This page records a search among 13 crystals that contain phosphorus for a formation energy of -0.40 eV/atom (tolerance 0.10 eV/atom). Each candidate was calculated individually with MACE-MPA-0+D3(BJ) as implemented in MACE 0.3.16.

Values of the volume per atom from earlier calculations are available for all candidates and are shown in the table.

| candidate | volume per atom (Å³) |
|---|---|
| YPO4 (I4_1/amd) | 12.116 |
| In8As7P (I-42m) | 28.327 |
| In3AsP2 (P6_3mc) | 26.764 |
| Al2In2Bi3P (Pmm2) | 31.110 |
| Cd2P2O7 (C2/m) | 12.722 |
| NbP (I4_1md) | 15.068 |
| SiP2O7 (P2_1/c) | 9.574 |
| AlIn3B2As4P2 (C2) | 21.491 |
| ScGaIn2P4 (P3m1) | 24.410 |
| In4Sb3P (P-43m) | 32.303 |
| BiPTe2 (P3m1) | 28.232 |
| AlGaAsP (Pm) | 21.460 |
| Hg2GeSnAsP3 (P1) | 24.270 |

Among crystals that contain phosphorus, a larger volume per atom has in earlier results mostly gone together with a higher formation energy, and the search makes use of this. The search begins with NbP, which gives -1.07 eV/atom. The next candidate is AlGaAsP, selected for its larger volume per atom of 21.460 Å³, since the previous value was too low. Its result is -0.43 eV/atom. This crystal meets the target within the tolerance and is the one sought.